**Screening crystals that contain aluminium by effective electron mass**

We search among 10 crystals that contain aluminium for one with an effective electron mass of 0.119 mₑ within 0.008 mₑ, computing one candidate at a time with PBEsol in GPAW.

The following table gives the band gap of the candidates, as obtained in earlier calculations.

| candidate | band gap (eV) |
|---|---|
| Al2GaInS6 (R3) | 1.6 |
| Ga3AlAs4 (I-42m) | 0.7 |
| Al7GaSb4As4 (Cm) | 0.5 |
| Ca2NbAlO6 (Fm-3m) | 3.0 |
| CaAl2SnO6 (R32) | 1.2 |
| Al6SbAs5 (Cm) | 1.0 |
| AlIn3O6 (R32) | 1.7 |
| Al3In2B3N8 (Pm) | 1.9 |
| KAl2TlH8 (Cmmm) | 1.2 |
| Al2BAsP2 (I-4m2) | 0.6 |

Among crystals that contain aluminium, a larger band gap mostly goes with a larger effective electron mass, according to earlier results. We use this to pick the next candidate.

The search opens with Al3In2B3N8. Its effective electron mass is 0.323 mₑ. To lower the result, we pick CaAl2SnO6, whose band gap is smaller at 1.2 eV. The calculation gives 0.292 mₑ. This is too high, so we take a crystal with a smaller band gap next: Al2BAsP2, whose band gap is 0.6 eV. It gives 0.310 mₑ. Against the rule of thumb, Al2BAsP2 takes us further from the target, so the band gap alone does not decide. The search goes on. Since the result is too high, we go to a smaller band gap: Al7GaSb4As4, at 0.5 eV, gives 0.121 mₑ. This crystal is the one the search looks for, and the search ends after four runs.